At what share of In replaced by Ga does the lattice parameter a of ScInN2 (R-3m) come to 3.16 Å, within 0.01 Å? Calculations with PET-OMAD-S in UPET 0.3.1 answer this. The available settings are limited to 0, 33.3, 66.7 and 100 %.

At 100 %, the first calculation yields 3.10 Å.

The first run already used a setting at one end of the range, and its result came out too low. That leaves only the settings on one side, so the next run uses 66.7 %, which gives 3.16 Å. The result falls within the tolerance, so the search is finished after two runs.